Calculations with r2SCAN in VASP serve to find the pressure that brings the lattice parameter c of InS (I4/mmm) to 11.2578 Å, to within 0.0050 Å. Calculations are available only at 0, 0.5, 1 and 1.5 GPa, so the answer must be chosen from these settings.

A first calculation at 1.5 GPa yields 11.2020 Å. Because pressure usually shortens the lattice parameters, a value that is too low calls for a move to 1 GPa. That setting gives 11.2227 Å. From a linear estimate based on the last two runs, the target should lie near 0.15 GPa. The run at 0 GPa, the nearest available setting, gives 11.2670 Å. With the target bracketed by the runs at 0 GPa and 1 GPa, the next run at 0.5 GPa yields 11.2436 Å. The search ends without a match. Neighbouring settings 0 GPa and 0.5 GPa give results on either side of 11.2578 Å, neither within the tolerance. Of the two, 0 GPa comes closest with 11.2670 Å. Interpolating linearly between them gives about 0.20 GPa for the target.